Here we look for a biaxial strain in the (001) plane that brings the strain normal to the plane of MgScS2I (I-4m2) to 0.64 %. The tolerance is 0.20 %. The runs use PET-MAD-S 1.6 in UPET 0.3.1. Pick from -1.5, -0.75, +0.75 and +1.5 %. Those are the only settings we can run.

At +0.75 %, the first run gives -0.89 %. The last value was too low. Since a crystal that is stretched in a plane usually gets thinner across it, the right move is toward -0.75 %. The result there is 0.67 %.

The search ends here, after two runs, since this result meets the target within the tolerance. An interpolation between the runs puts exactly 0.64 % at roughly -0.721 %.